A mean nearest-neighbour distance of 1.81 Å, to within 0.02 Å, is the aim of a search among 12 crystals of space group Cm. Candidates are calculated one at a time with PBEsol in VASP. Values of the mean atomic mass are known for all candidates and are summarised below.

| candidate | mean atomic mass (u) |
|---|---|
| ZnCd7S8 | 69.30 |
| CdHgS2 | 94.28 |
| IrRu4 | 119.30 |
| TaW2Si3 | 105.48 |
| Al2Ga4Sb3As3 | 76.91 |
| Ti2MoSi5Ge | 44.97 |
| Sc2Al3BN6 | 22.14 |
| ZrHf2TiN4 | 69.01 |
| Zn4SnTe4Se | 96.96 |
| Ta3Al3C5 | 62.17 |
| Al6GaSbAs6 | 57.35 |
| CrW2MoC4 | 70.46 |

Among crystals of space group Cm, a larger mean nearest-neighbour distance is mostly seen where the mean atomic mass is higher, according to earlier results. This guides the selection. The search starts with CdHgS2, giving 2.53 Å. This is too high, so a crystal with a lower mean atomic mass is taken next: Sc2Al3BN6, with 22.14 u. It gives 1.81 Å. The target is met by this crystal, so no further candidates are examined.